Among 9 crystals of space group Pm that contain selenium, I looked for one with a formation energy of -0.588 eV/atom, within 0.030 eV/atom, calculating the formation energy with r2SCAN+D3(BJ) in GPAW 26.7.0 for one candidate at a time. The table below lists the mean atomic mass of each candidate, which was known beforehand:

\begin{tabular}{lr}
\hline
candidate & mean atomic mass (u) \\
\hline
TaAlSe2S2 & 72 \\
W3MoTe2Se6 & 115 \\
Nb2W2Te3Se5 & 111 \\
Zr2TeSeS2 & 76 \\
YTaSe2S4 & 70 \\
W3MoTe2Se5S & 111 \\
WMo3Se2S6 & 68 \\
NbW3Te6Se2 & 131 \\
ZrSnSe2S2 & 72 \\
\hline
\end{tabular}

Among crystals of space group Pm that contain selenium, a higher mean atomic mass has mostly gone together with a higher formation energy in earlier results, and this guided the search. Starting with Zr2TeSeS2, I obtained a formation energy of -1.594 eV/atom. As the value was too low, I moved to NbW3Te6Se2, whose mean atomic mass of 131 u is higher. It gave -0.307 eV/atom. From a linear estimate through the last two results, a mean atomic mass of about 119 u would be needed. The nearest candidate left was W3MoTe2Se6, at 115 u, giving -0.522 eV/atom. The result being too high, the next candidate was Nb2W2Te3Se5, which has a lower mean atomic mass (111 u). It gave -0.603 eV/atom. This is the crystal sought. The search took four runs in total.